## Finding the pressure that gives Rb5ICl4 (P4/mmm) a chosen band gap

Calculations with PBE in FLEUR are used to find the pressure at which the band gap of Rb5ICl4 (P4/mmm) comes to 4.17 eV, within 0.01 eV. The choice is limited to 0, 0.5, 1 and 1.5 GPa, since these are the only settings at which runs can be made.

The search starts at 0 GPa, with a result of 3.88 eV. The search began at the edge of the available settings, where the result came out too low. This leaves one direction open, and the run with 0.5 GPa gives 4.00 eV. A linear estimate from the last two results places the target near 1.21 GPa, so the next run is at 1 GPa, the closest setting. It gives 4.10 eV. Drawing a straight line through the two latest points puts the target at roughly 1.35 GPa. At 1.5 GPa, the nearest available setting, the result is 4.17 eV. Since this falls within the tolerance, the search is complete after four runs.